# Biaxial strain in the (0001) plane and the band gap of Si5GeSnC5 (R3)

The task is to locate the biaxial strain in the (0001) plane for which the band gap of Si5GeSnC5 (R3) equals 1.39 eV, with a tolerance of 0.02 eV. All runs use PBEsol in CP2K. Calculations are available only at -2, -1, 0, +1 and +2 %, so the question can be answered only for these settings.

The first run, at 0 %, gives 1.60 eV. This is above the target, and a single run does not show in which direction to move, so a second run is made at +2 %. It gives 1.40 eV. That value is acceptable, and the search is complete.